**Screening crystals that contain gold for a chosen elastic constant C13**

Task: find which of 11 crystals that contain gold had an elastic constant C13 of 54.46 GPa, within 3.00 GPa. The elastic constant C13 was calculated with r2SCAN in the unnamed plane-wave code, one candidate at a time.

Known from previous calculations, the volume per atom of the candidates was as follows.

```
candidate,volume per atom (Å³)
Au2HgSiTe4 (I-42m),30.96
InAg2Au (P-3m1),18.91
AlAu (R-3m),16.79
KNa2AuO2 (I4mm),18.15
AlCuAu2 (I-4m2),15.15
AlCu5Au2 (I4/mmm),13.33
AuPS4 (I-4),22.95
LaAuSb2 (P4/nmm),26.48
AuSi (NiAs type),17.91
In2Au (CdI2 type),23.53
InAuTe2 (I-42d),33.36
```

Among crystals that contain gold, a larger volume per atom had mostly gone with a lower elastic constant C13 in earlier results. The search was steered by this.

A first calculation on InAg2Au gave an elastic constant C13 of 79.16 GPa. Above target, so the search went to In2Au, whose volume per atom of 23.53 Å³ is larger. Result: 54.59 GPa. The value fell within the tolerance, so the search ended with this crystal.